### Setting the formation energy of Rb2Pd3Te4 (Fddd) by variation of share of Rb replaced by K

For Rb2Pd3Te4 (Fddd), the share of Rb replaced by K was sought at which the formation energy equalled -0.6312 eV/atom to within 0.0006 eV/atom. The formation energy was calculated with MACE-MPA-0 using MACE 0.3.16. Only the settings 0, 25, 50, 75 and 100 % were accessible to the calculations.

At 25 %, the initial calculation yielded -0.6393 eV/atom.

The result fell short of the target. With only one run, the direction of change was not yet known, so a further run was made at 0 %, which gave -0.6429 eV/atom.

From a linear estimate based on the last two runs, the target was expected at about 81 %. The next run, at 75 %, gave -0.6336 eV/atom.

The last two results, joined by a straight line, pointed to roughly 94 %. Since 100 % was the nearest available setting, the run was made there, giving -0.6316 eV/atom.

This met the target of -0.6312 eV/atom within the tolerance, and no further runs were made.